# Identifying, among crystals that contain copper, a crystal of given Grüneisen parameter

Among 13 crystals that contain copper, one with a Grüneisen parameter of 2.315 to within 0.060 is sought. Candidates are calculated one after another, using PBEsol in Quantum ESPRESSO. For each candidate, the formation energy from earlier calculations is given in the following table.

```
candidate,structure,formation energy (eV/atom)
BaCuSF,P4/nmm,-2.089
CuScO2,P6_3/mmc,-2.429
YInCu2,Heusler,-0.353
AlCuTe2,I-42d,-0.275
Cu3Pd,Cu3Au type,-0.097
Ba2CuClO2,R-3m,-2.159
YCu2Pb,Heusler,-0.213
Ti4Al3Cu,I4/mmm,-0.341
MgZnCu2,Heusler,-0.089
CuIr,WC type,0.145
CuRh2Sn,Heusler,-0.360
AlCu2Ru,F-43m,-0.141
AlCu,WC type,-0.133
```

Earlier results for crystals that contain copper show that those with a higher formation energy mostly have a larger Grüneisen parameter. This guides the choice of candidates. For the first candidate, BaCuSF, the Grüneisen parameter comes out as 2.115. This is below the target, so a crystal with a higher formation energy is taken next: YInCu2, with a formation energy of -0.353 eV/atom. It gives 1.970. Against the rule of thumb, YInCu2 lies further from the target than the previous candidate. The formation energy is therefore not the only factor, and the search goes on. Since the value falls short of the target, the search moves to a higher formation energy and takes CuIr (0.145 eV/atom). Its result is 2.293. This meets the target within the tolerance, and the crystal sought is thus identified.